Objective: a transverse strain of −0.33 % ± 0.03 % for Ca3SbN (Pm-3m), reached by adjusting the strain along [110] under uniaxial stress. Method: PBEsol, run in Quantum ESPRESSO. Only -2, -1, +1 and +2 % are available as settings for the runs.

Run 1 at −1 %: 0.18 %. The result so far is too high, and a crystal that is stretched in one direction usually shrinks across it. On that basis the search continues with +2 %, which returns −0.32 %. This is within tolerance of the target, and the search ends.